## Finding the biaxial strain in the (001) plane that gives CoSi2 (fluorite) a target mean nearest-neighbour distance

We want the mean nearest-neighbour distance of CoSi2 (fluorite) to come to 2.3067 Å, give or take 0.0010 Å, and we look for the biaxial strain in the (001) plane that does this. Each run is a PET-OMAD-S calculation in UPET 0.3.1. Our choice is restricted to -1.5, -0.75, 0, +0.75 and +1.5 %, because these are the only settings at which a run can be done.

We begin with 0 %, which gives 2.3006 Å.

So far the result is too low. We know that stretching a crystal usually moves its atoms apart, and this tells us which side to move to. The next setting is +1.5 %, and it gives 2.3119 Å.

Drawing a straight line through the last two points, we expect the target at about +0.81 %. At +0.75 %, the nearest setting we can use, the result is 2.3061 Å.

That is within the tolerance, and the search ends here.